In this protocol the biaxial strain in the (001) plane is varied until the volume per atom of TiH (P4_2/mmc), calculated with PET-OMAD-S in UPET, matches 9.71 Å³ within 0.02 Å³. Runs are available at -1.5, 0, +1.5 and +3 % and at no other setting.

We begin at −1.5 %, where the calculation yields 9.66 Å³. As the current result is too low and stretching a crystal usually gives it more volume, the search continues on the side this indicates, with +1.5 %. That run gives 9.84 Å³. Fitting a straight line to the last two results suggests a setting of about −0.7 %. The run at 0 %, which is closest to this estimate, gives 9.75 Å³. Between the neighbouring settings −1.5 % and 0 % the result passes the target of 9.71 Å³, but neither lies within the tolerance, so no setting is found. The nearest is 0 %, which gives 9.75 Å³. A linear interpolation between the two results reaches the target at roughly −0.7 %.